The question is which of 9 crystals that contain bismuth has an elastic constant C44 of 22.46 GPa, within 2.00 GPa. The elastic constant C44 is calculated with SevenNet-0 in SevenNet, one candidate at a time. For each candidate, the mean nearest-neighbour distance is known from earlier work. The table lists them.

| candidate | structure | mean nearest-neighbour distance (Å) |
|---|---|---|
| MgBi2O6 | P-42_1m | 2.1115 |
| CuBiTe2 | R-3m | 2.9277 |
| GaFe6Bi | P-6m2 | 2.5128 |
| LaAl2BiO6 | P4/mmm | 2.0520 |
| NaBiO2 | R-3m | 2.4657 |
| Li4TaNb2BiO12 | R3 | 1.9743 |
| GaInBi2O6 | R3 | 2.1247 |
| VAlBi | P3_112 | 2.8636 |
| Sc2AlBiO6 | P-6m2 | 2.0564 |

What helps in picking candidates is that, for crystals that contain bismuth, earlier results mostly pair a larger mean nearest-neighbour distance with a lower elastic constant C44. The first candidate is Sc2AlBiO6, and its elastic constant C44 comes out at 50.08 GPa. To bring the value down, the next candidate needs a larger mean nearest-neighbour distance. That is GaFe6Bi, with 2.5128 Å, which gives 21.62 GPa. So this crystal is the one, found after two runs.